The question for Li2O (Pnma) is this: at which thickness of a film with (001) faces does its band gap come to 3.98 eV, within 0.01 eV? Calculations with HSE12s in VASP will tell us. Before these calculations were made, the crystal structures had been relaxed with a different method, HSE06. The only settings at which we can run the calculation are 5.8, 8.7, 11.7 and 14.6 Å.

The search opens with a run at 14.6 Å, which gives 4.06 eV.

A value that is too high at an end of the range tells us which way to go, since settings exist on one side only. The next step is 11.7 Å, and this run gives 4.04 eV.

Since the last step helped but did not reach the target, we go further, to 8.7 Å, where the calculation gives 3.98 eV.

The result therefore lies close enough to the target of 3.98 eV, and we stop after three runs.